### How to find the shear strain between [010] and [001] that gives Ag3Sn (Pmmn) a wanted mean nearest-neighbour distance

Here we search for the shear strain between [010] and [001] that gives Ag3Sn (Pmmn) a mean nearest-neighbour distance of 2.8896 Å, with a tolerance of 0.0020 Å, by running PET-OMAD-S calculations in UPET 0.3.1. Runs are available at 0, +1.5, +3 and +4.5 % and at no other settings.

Our starting point is 0 %, which gives 2.9115 Å. The value from the first run, made at the end of the range, is too high. The remaining settings all lie on one side, so +3 % comes next. It yields 2.8967 Å.

A straight line through the last two runs reaches the target at about +4.4 %. The nearest available setting is +4.5 %, which gives 2.8853 Å. The search ends without a match. The settings +3 % and +4.5 % sit next to each other, and the target of 2.8896 Å falls between their results, yet both miss the tolerance. Of the two, +4.5 % comes closest with 2.8853 Å. If we draw a straight line between the two results, it meets the target at roughly +3.9 %.